Of 14 films with (110) faces that contain nickel, one was sought with a maximum atomic spin moment of 1.83 μB, within 0.08 μB. The maximum atomic spin moment was calculated candidate by candidate, using PBEsol in VASP.

For each candidate the density of states near the Fermi level had been calculated before. The table gives these values.

| candidate | crystal structure | film | DOS within 0.2 eV of the Fermi level (states/eV per atom) |
|---|---|---|---|
| Fe2Ni2Ru(110) | – | 8 Å, Ru at the surface | 1.130 |
| NiAg(110) | CsCl type | 17.0 Å | 1.331 |
| MnFeCo2Ni2Pt2(110) | – | 8 Å, Fe at the surface | 1.040 |
| FeCoNi(110) | I4mm | 8.7 Å | 1.143 |
| CoNiPt2(110) | – | 8 Å, Ni at the surface | 1.393 |
| MnCoNi2B2(110) | Fmm2 | 3.6 Å | 0.881 |
| Fe3Ni5Ru2(110) | – | 9 Å, Ru at the surface | 1.340 |
| MnInNi2(110) | Heusler | 8.4 Å | 0.679 |
| Fe5Ni4Pt(110) | P4/mmm | 3.6 Å | 1.063 |
| Fe3NiB2(110) | Fmm2 | 7.2 Å | 0.685 |
| CoNi2Pt3(110) | P4/mmm | 5.7 Å | 1.639 |
| Co2Ni(110) | I4/mmm | 8.6 Å | 1.309 |
| MnNi2Sb(110) | Heusler | 6.3 Å | 0.705 |
| MnNi2Ge(110) | Heusler | 4.0 Å | 0.682 |

Previous results for films with (110) faces that contain nickel had shown that the maximum atomic spin moment was mostly smaller where the density of states near the Fermi level was higher. This was used to pick candidates. The first crystal calculated was MnFeCo2Ni2Pt2(110), with a result of 3.18 μB. The last result was above the target. Next was CoNiPt2(110), chosen for its higher density of states near the Fermi level of 1.393 states/eV per atom, and it gave 1.90 μB. That matched the target of 1.83 μB within the tolerance, and the search among crystals stopped here.